### Finding the biaxial strain in the (001) plane that gives ZnS (zinc blende) a chosen in-plane stress

The aim is to find the biaxial strain in the (001) plane that brings the in-plane stress of ZnS (zinc blende) to 1.2 GPa, to within 0.2 GPa. Each run is a calculation with PBEsol in CP2K 2026.2. Calculations are available only at -2, -1, +1 and +2 %.

Starting at -2 %, the result is -2.0 GPa. So far the value is too low. It is known that more stretching needs more tensile stress, and this points to +1 % as the next setting. The calculation there gives 0.9 GPa. Going further in the same direction, the next run is at +2 %, which gives 1.8 GPa. No available setting meets the target of 1.2 GPa. Its value lies between the results for the neighbouring settings +1 % and +2 %, but both miss the tolerance. The nearest is +1 %, at 0.9 GPa, and a linear interpolation places the target at about +1.3 %.